At which biaxial strain in the (100) plane does the in-plane stress of TiTaV2C4 (P2/c) come to 4.84 GPa, within 0.90 GPa? This is determined with PBE in the unnamed code. Calculations are available for -1.5, -0.75, +0.75 and +1.5 % only.

A first run at -1.5 % gives -9.62 GPa.
So far the value is too low. +0.75 % is tried next, since more stretching needs more tensile stress. It gives 4.44 GPa.
The target of 4.84 GPa is met within the tolerance, and the search is stopped.